Which of 14 crystals that contain phosphorus has a maximum zone-centre phonon frequency without LO shift of 402 cm⁻¹, within 6 cm⁻¹? The maximum zone-centre phonon frequency without LO shift is calculated for one candidate at a time. The calculations use PBEsol in the unnamed plane-wave code.

Earlier calculations give the volume per atom of each candidate. The table lists them.

| candidate | structure | volume per atom (Å³) |
|---|---|---|
| Al5SbAsP3 | R3m | 22.51 |
| Ga6AsP5 | P3m1 | 20.51 |
| In6PN5 | P3m1 | 16.86 |
| CuAu2PS4 | I-4 | 19.04 |
| GaAlP2 | R3m | 20.30 |
| Ga4SbAs2P | R3m | 23.42 |
| Mo2SiP | P-6m2 | 14.33 |
| Al4SbAsP2 | I-42m | 22.99 |
| In2PN | Pmc2_1 | 19.93 |
| Ga6SbAs4P | P3m1 | 23.15 |
| AlIn3P4 | P3m1 | 24.08 |
| Al4As3P | Amm2 | 22.22 |
| Al3GaInP5 | R3m | 21.33 |
| AlGa5P6 | C222 | 20.17 |

For crystals that contain phosphorus, earlier results link two properties. When the volume per atom is larger, the maximum zone-centre phonon frequency without LO shift is mostly lower. The search follows this trend.

The search begins with Ga6SbAs4P. The maximum zone-centre phonon frequency without LO shift is 344 cm⁻¹. The result is below the target. A crystal with a smaller volume per atom is needed. GaAlP2 has a volume per atom of 20.30 Å³, and it gives 437 cm⁻¹. A linear estimate points to a volume per atom of roughly 21.37 Å³. Of the remaining crystals, Al3GaInP5 is closest, with 21.33 Å³. The calculation gives 460 cm⁻¹. Al3GaInP5 shows the limits of the guide. Its result is further from the target. The volume per atom does not explain everything. The search goes on. Since the result is above the target, we look for a larger volume per atom. Al4SbAsP2, at 22.99 Å³, gives 398 cm⁻¹. This is the crystal we were looking for.